Question: which of 11 films with (100) faces that contain phosphorus has a work function of 4.729 eV, within 0.070 eV? We calculate the work function with PBEsol in VASP, one candidate at a time. Known mean nearest-neighbour distances of the candidates, from earlier calculations:

```
candidate       crystal structure                    film  mean nearest-neighbour distance (Å)
RuP2(100)                    Pnnm                   7.7 Å                               2.2389
CrP2(100)                       –  7 Å, Cr at the surface                               2.2963
Ca4P2O(100)                I4/mmm                   6.7 Å                               2.5012
ZrCuSiP(100)               P4/nmm                   3.6 Å                               2.3641
NiSi2P3(100)                 Imm2                   7.0 Å                               2.2049
MnP(100)                     Pnma                   5.1 Å                               2.2724
Sr2GaSnP2(100)                  –  9 Å, Ga at the surface                               2.5625
In5Sb3P2(100)                   –  14 Å, P at the surface                               2.8172
BaCu2AsP(100)                I4mm                   8.2 Å                               2.5070
Sr2SnSbP2(100)                  –  9 Å, Sb at the surface                               2.6374
Sr2CdSnP2(100)                  –  9 Å, Cd at the surface                               2.5929
```

For films with (100) faces that contain phosphorus, earlier results point one way: a larger mean nearest-neighbour distance mostly comes with a smaller work function. The choice of candidate follows this. Starting with Sr2GaSnP2(100), we get a work function of 3.199 eV. Too low, so we go to a smaller mean nearest-neighbour distance: RuP2(100) (2.2389 Å), which gives 4.970 eV. A straight line through the last two results puts the target at a mean nearest-neighbour distance of about 2.2829 Å. Of the candidates left, MnP(100) comes nearest, at 2.2724 Å, and gives 4.930 eV. Above target. Next is CrP2(100), with a larger mean nearest-neighbour distance of 2.2963 Å. Result: 4.695 eV. CrP2(100) gives 4.695 eV, which meets the target of 4.729 eV. That took four runs.